Problem: find the strain along [010] under uniaxial stress for which the volume per atom of Ti2GaSeS2 (C2) is 16.20 Å³, within 0.02 Å³. Method: calculations with PBEsol, carried out in VASP. Runs are possible at -1.2, 0, +1.2 and +2.4 % and at no other setting.

A first run is made at 0 %, and it gives 16.23 Å³.

It is known that stretching a crystal usually gives it more volume. Since the value so far is too high, this points the search toward -1.2 %, and that setting gives 16.15 Å³.

The settings -1.2 % and 0 % are neighbours, and the target of 16.20 Å³ lies between their results, but neither result is within the tolerance. The closer of the two is 0 %, with 16.23 Å³. A straight line between the two results reaches the target at about -0.5 %.